At which biaxial strain in the (100) plane does the strain normal to the plane of Li3PO4 (Pmn2_1) come to -1.0 %, within 0.1 %? Calculations with PBE in VASP 6.6.1 answer this. The settings that can be run are -1.5, -0.75, +0.75 and +1.5 %, and nothing in between.

A first calculation at -0.75 % yields 0.6 %. So far the result is too high, and it is known that a crystal that is stretched in a plane usually gets thinner across it. The search therefore continues with +0.75 % and obtains -0.5 %. From a linear estimate based on the last two runs, the target lies near +1.43 %. The closest setting we can use is +1.5 %, giving -1.0 %. The target of -1.0 % is now met within the tolerance, and the search is complete.